Candidates from 12 crystals that contain zinc are calculated one by one with r2SCAN in GPAW until one has a formation energy of -1.6027 eV/atom within 0.0600 eV/atom.

The mean atomic mass of each candidate is already known:

<table>
<tr><th>candidate</th><th>structure</th><th>mean atomic mass (u)</th></tr>
<tr><td>ZnTeO4</td><td>P2/c</td><td>42.83</td></tr>
<tr><td>Ba2ZnWSe6</td><td>Fm-3m</td><td>99.77</td></tr>
<tr><td>ZnPb2TeSe2</td><td>I4/mmm</td><td>127.55</td></tr>
<tr><td>Mg2Zn3CdTe2Se4</td><td>Cm</td><td>77.35</td></tr>
<tr><td>Zn2GeSnAs4</td><td>Ama2</td><td>77.72</td></tr>
<tr><td>MgZn3Se4</td><td>P-4m2</td><td>67.04</td></tr>
<tr><td>Zn2Ge2N3Cl3</td><td>R3</td><td>42.44</td></tr>
<tr><td>MgZn7Se2S6</td><td>P3m1</td><td>52.02</td></tr>
<tr><td>MgZnGe2O6</td><td>C2/c</td><td>33.09</td></tr>
<tr><td>K2Zn6O7</td><td>P4_2/mnm</td><td>38.83</td></tr>
<tr><td>ZnSnN2</td><td>P3m1</td><td>53.03</td></tr>
<tr><td>Zn4TeSeS2</td><td>Pm</td><td>66.53</td></tr>
</table>

Earlier results for crystals that contain zinc show that those with a higher mean atomic mass mostly have a higher formation energy, which guides the choice. The search begins with Zn2GeSnAs4, with a formation energy of -0.2117 eV/atom. Since the result is too high, we turn to a lower mean atomic mass and take MgZnGe2O6 (33.09 u). It gives -2.0287 eV/atom. The straight line through the last two results reaches the target near a mean atomic mass of 43.55 u. The nearest candidate left is ZnTeO4 (42.83 u), with -1.3122 eV/atom. A straight line through the last two points gives a mean atomic mass of about 38.88 u. We take K2Zn6O7, whose mean atomic mass of 38.83 u is nearest among those left, and obtain -1.5976 eV/atom. This result is within tolerance of the target, so this is the crystal sought.